### Screening crystals that contain magnesium for a given elastic constant C11

We search 12 crystals that contain magnesium for an elastic constant C11 of 225 GPa, within 7 GPa. Each candidate is calculated in turn with PET-OMat-S in UPET. The table below gives the mean nearest-neighbour distance of every candidate. These values come from earlier calculations.

| candidate | structure | mean nearest-neighbour distance (Å) |
|---|---|---|
| MgGaNi2 | Heusler | 2.5595 |
| MgTe | rock salt | 2.9861 |
| LiMgP | P4/nmm | 2.5443 |
| MgTiHg6 | P-6m2 | 3.0205 |
| MgHfOs2C4 | P4mm | 1.7783 |
| NaMgCuTe2 | P-4m2 | 2.8432 |
| Y2MgSiS6 | P-6m2 | 2.4615 |
| MgAgSb | P4/nmm | 2.9270 |
| Mg3AlSi8 | R-3m | 2.5199 |
| Mg2TiO4 | spinel | 1.9274 |
| Ca3Gd2Mg3 | R-3m | 3.2492 |
| Mg3Pt3As4 | P-43m | 2.5738 |

Earlier results for crystals that contain magnesium show that those with a larger mean nearest-neighbour distance mostly have a lower elastic constant C11. This guides the choice of candidate. First comes Mg3AlSi8. Its result is 128 GPa. The value falls short of the target. A smaller mean nearest-neighbour distance is called for. Mg2TiO4 has 1.9274 Å and gives 227 GPa. The crystal matches the target within the tolerance. The search ends.